**Candidates among crystals of space group P3m1 that contain sulfur with a prescribed minimum direct gap**

A crystal with a minimum direct gap of 1.34 eV, to within 0.05 eV, is to be found among 8 crystals of space group P3m1 that contain sulfur. Each candidate is calculated in turn with PW91 in FLEUR. Relaxation of the crystal structures had been carried out with PBE in advance.

The mean atomic mass of each candidate is already known and is listed below.

```
candidate  mean atomic mass (u)
Zn3HgSeS3                 71.49
Mg2ZnS3                   35.03
Zn3HgS4                   65.62
ZnSn2S3                   66.50
ZnCdSeS                   72.21
ZnS                       48.72
ZnCd2S3                   64.40
CdPbSeS                  107.66
```

The choice was guided by earlier results for crystals of space group P3m1 that contain sulfur, in which the minimum direct gap is mostly smaller where the mean atomic mass is higher.

The calculation for the first candidate, ZnCdSeS, yields 0.57 eV.

With the result too low, Mg2ZnS3 is taken next, as its mean atomic mass of 35.03 u is lower. It gives 2.51 eV.

A straight line through the last two results puts the target at a mean atomic mass of about 57.45 u. Of the remaining candidates, ZnCd2S3 comes closest (64.40 u), and it gives 1.12 eV.

Since the value is too low, a candidate with a lower mean atomic mass is chosen. ZnS (48.72 u) gives 1.99 eV.

The search was stopped after four runs. A mean atomic mass between 48.72 u and 64.40 u is expected for the wanted crystal, as inferred from the results collected and from the rule followed in the search. None of the candidates left untried lies in that interval. Of the crystals computed, ZnCd2S3 came closest, with 1.12 eV.